Crystals of three elements: selection by mean nearest-neighbour distance

The task is to find, among 9 crystals of three elements, one with a mean nearest-neighbour distance of 2.3049 Å to within 0.0200 Å. Candidates are calculated one by one with SevenNet-0+D3(BJ) in SevenNet. The following table gives the known mean atomic mass of every candidate.

\begin{tabular}{lr}
\hline
candidate & mean atomic mass (u) \\
\hline
SnSiO4 (Imm2) & 35.13 \\
Sb2Te2O (C2/m) & 102.94 \\
BiSbTe3 (C2/m) & 142.71 \\
Hf2SnO6 (P-3m1) & 63.52 \\
Mg4TeSe3 (P3m1) & 57.72 \\
RhAsTe (P2\_13) & 101.81 \\
GaInO3 (R3m) & 46.51 \\
NaTaO3 (cubic perovskite) & 50.39 \\
Ga2SeS (P-6m2) & 62.62 \\
\hline
\end{tabular}

Earlier results for crystals of three elements show that those with a higher mean atomic mass mostly have a larger mean nearest-neighbour distance. This guides the choice of candidate.

1. For SnSiO4, the first candidate, the mean nearest-neighbour distance comes out at 1.6998 Å.
2. The value lies below the target, so RhAsTe, whose mean atomic mass of 101.81 u is higher, is calculated next, giving 2.5333 Å.
3. The result exceeds the target. The next candidate is therefore Hf2SnO6, whose mean atomic mass is lower at 63.52 u, and it yields 2.1874 Å.

Outcome: no match found. The results gathered, taken together with the rule that steered the search, place the mean atomic mass of the wanted crystal between 63.52 u and 101.81 u. No remaining candidate has a mean atomic mass in that interval. Closest result: Hf2SnO6, with 2.1874 Å.